Adjusting share of Hf replaced by Nb to reach a chosen lattice parameter a in Hf2Au (I4/mmm)

Which share of Hf replaced by Nb brings the lattice parameter a of Hf2Au (I4/mmm) to 3.2383 Å, within 0.0010 Å? Calculations with PET-OMat-S, done in UPET, settle this. The available settings are 0, 5.56, 10 and 25 %. No other setting can be run.

The search starts at 5.56 %. The result is 3.2423 Å.

This is too high. The direction is not yet known, so a second run is made at 10 %. It gives 3.2389 Å.

This is close enough. The search stops.